## GaAlSb2 (P-4m2): steering its lattice parameter a with the pressure

Which pressure brings the lattice parameter a of GaAlSb2 (P-4m2) to 4.2827 Å, give or take 0.0050 Å? Runs with PET-OMAD-S in UPET settle it. The available runs cover 0, 1, 2 and 4 GPa and nothing in between.

We start at 4 GPa and obtain 4.2381 Å.

It is known that pressure usually shortens the lattice parameters. With the current value too low, the search moves to 2 GPa and obtains 4.2839 Å.

This result falls inside the tolerance, and the search stops here.

By interpolation between the runs, the setting for exactly 4.2827 Å is roughly 2.05 GPa.